The aim is to find the pressure at which AlCo2CuO4 (C2/m) reaches a lattice parameter c of 4.83 Å, to within 0.01 Å. We use PBE calculations, run in GPAW 26.7.0. We can only run the calculation at 0, 3, 6 and 12 GPa.

The starting point is 3 GPa, with a result of 4.94 Å.
So far the result is too high. We know that pressure usually shortens the lattice parameters, and that points the search toward 6 GPa. The run with 6 GPa gave 4.90 Å.
From a straight line through the two latest points, the target should lie near 11.3 GPa. At 12 GPa, the nearest available setting, we get 4.83 Å.
That falls within the tolerance, which finishes the search after three runs.